This page tracks a search: what strain along [1-100] under uniaxial stress brings the mean nearest-neighbour distance of Si3N4 (P31c) to 1.731 Å, to within 0.001 Å? The calculations use SevenNet-0 in SevenNet. We pick the answer from -3, -2, -1 and 0 %, because those are the only settings we can run.

Starting at 0 %, we obtain 1.739 Å. So far the result is too high. We know that stretching a crystal usually moves its atoms apart, so the next run uses -1 % and gives 1.737 Å. The direction is right but the step falls short. A run at -2 % gives 1.734 Å. A straight line through the last two runs reaches the target at about -3.0 %. The nearest available setting is -3 %, which gives 1.731 Å. This lies within the tolerance, so the search stops here after four runs.